Crystals of space group P-6m2: identification of a crystal with a specified Debye temperature

Task: among 11 crystals of space group P-6m2, find one with a Debye temperature of 616 K ± 20 K. Candidates are calculated one by one with LDA in VASP. Earlier calculations give the mean nearest-neighbour distance of all candidates. They are collected in the following table.

```
candidate  mean nearest-neighbour distance (Å)
CsBa2PBr2                                3.284
BaSrO2                                   2.584
Al6NiRu                                  2.454
CsBa2PI2                                 3.387
CsBa2PCl2                                3.214
NaVSeS                                   2.496
NaNbSeS                                  2.590
NaTaSeS                                  2.588
Y4As2S3                                  2.697
HfNbN2                                   2.197
WMo3N4                                   2.143
```

Among crystals of space group P-6m2, earlier results indicate that a larger mean nearest-neighbour distance mostly goes with a lower Debye temperature. The choice of candidates was guided by this.

The search begins with Al6NiRu, which gives 429 K.

This is too low, so a crystal with a smaller mean nearest-neighbour distance is taken next: WMo3N4, with 2.143 Å. It gives 715 K.

A straight line through the last two results puts the target at a mean nearest-neighbour distance of about 2.251 Å. Of those left, HfNbN2 comes nearest (2.197 Å) and gives 603 K.

With this result the search ends, since this crystal is the one being looked for.